We look for the share of Ta replaced by V that brings the mean nearest-neighbour distance of TaB2 (P6/mmm) to 1.997 Å (tolerance 0.004 Å), calculating with PBEsol in VASP 6.6.1. Only a fixed set of settings can be run here: 0, 33.3, 66.7 and 100 %.

The search begins at 66.7 %, with a result of 1.932 Å. That falls short of the target. A second run at 33.3 % should show the direction, and it gives 1.954 Å.

That step went the right way but not far enough, so the next run is further on, at 0 %. It gives 1.997 Å. This meets the target, and we stop.

All runs described above, in the order they were made:

```
share replaced (%)  mean nearest-neighbour distance (Å)
66.7                                              1.932
33.3                                              1.954
0                                                 1.997
```